Which of 13 films that contain mercury has a band gap of 0.491 eV, within 0.060 eV? We calculate the band gap with PBEsol in GPAW 26.7.0, one candidate at a time.

The table lists the mean nearest-neighbour distance of every candidate, taken from earlier calculations.

| candidate | crystal structure | film | mean nearest-neighbour distance (Å) |
|---|---|---|---|
| Zn2HgTe2Se(11-20) | P3m1 | 6.4 Å | 2.547 |
| MgHgSe2(11-20) | R3m | 6.4 Å | 2.552 |
| Mg2HgPbS4(110) | – | 11 Å, Pb at the surface | 2.599 |
| ZnHgS2(11-20) | R3m | 5.9 Å | 2.322 |
| Zn2CdHgS4(010) | Cm | 5.9 Å | 2.324 |
| MnHgTeSe(11-20) | P3m1 | 6.6 Å | 2.539 |
| HgS(110) | zinc blende | 8.3 Å | 2.486 |
| ZnHgSeS(11-20) | R3m | 6.1 Å | 2.358 |
| Hg2SeS(110) | – | 9 Å, S at the surface | 2.529 |
| CdHgTeS(11-20) | P3m1 | 6.5 Å | 2.562 |
| CdHg2Te2S(010) | – | 14 Å, S at the surface | 2.663 |
| HgTe(10-10) | wurtzite | 4.0 Å | 2.752 |
| LaHg2(11-20) | P6/mmm | 12.5 Å | 3.044 |

Earlier results on films that contain mercury guide the selection. Where the mean nearest-neighbour distance is larger, the band gap is mostly smaller.

1. For Zn2CdHgS4(010), the first candidate, the calculation gives 2.010 eV.
2. The result exceeds the target. We move to a larger mean nearest-neighbour distance and pick HgTe(10-10) (2.752 Å), which gives 1.010 eV.
3. A straight line through the last two results puts the target at a mean nearest-neighbour distance of about 2.974 Å. Of the remaining candidates, LaHg2(11-20) comes closest (3.044 Å) and gives 0.000 eV.

The search ends without a match. The results so far and the search rule place the wanted crystal at a mean nearest-neighbour distance between 2.752 Å and 3.044 Å, but no untried candidate falls in that range. The closest result is that of LaHg2(11-20), at 0.000 eV.